We seek the biaxial strain in the (001) plane at which La3BePS4 (P-43m) attains a density of 4.263 g/cm³ to within 0.008 g/cm³, determining it through PBEsol calculations in VASP. Calculations are available only at -2, -1, 0, +1 and +2 %, so the answer has to be drawn from these settings.

A calculation at 0 % provides the starting value of 4.335 g/cm³.

The result so far was too high, and since stretching a crystal usually lowers its density, the next run used +2 %, which gave 4.258 g/cm³.

The result is therefore close enough to the target, and the search concluded after two runs.